### Finding a crystal with a given maximum zone-centre phonon frequency without LO shift among crystals of space group Cm

The task: among 11 crystals of space group Cm, find one with a maximum zone-centre phonon frequency without LO shift of 580.81 cm⁻¹, give or take 20.00 cm⁻¹. Each candidate is calculated separately with MACE-MPA-0, using MACE 0.3.16. The candidates and their known mean atomic mass are as follows.

```
candidate	mean atomic mass (u)
Mg3Zn2CdO6	34.3
TaV2N3	54.1
Ta3Nb2N5	79.9
TaSi5SnC5	41.7
Si5Sn2Pb	73.1
Ta3Si4Ge2C5	61.5
MgHgS2	72.3
Al2BSb2As	63.9
Ga3InBi4	145.0
Ge2Sb2Te3Se2	103.3
Al8Si3C3	24.0
```

This trend holds for crystals of space group Cm in earlier results: a higher mean atomic mass mostly comes with a lower maximum zone-centre phonon frequency without LO shift. It helps us decide which candidate to try. First up is Ge2Sb2Te3Se2, with a result of 178.89 cm⁻¹. Since the result is too low, Mg3Zn2CdO6 comes next. Its mean atomic mass of 34.3 u is lower. The calculation gives 572.56 cm⁻¹. This crystal meets the target, and we have found it after two runs.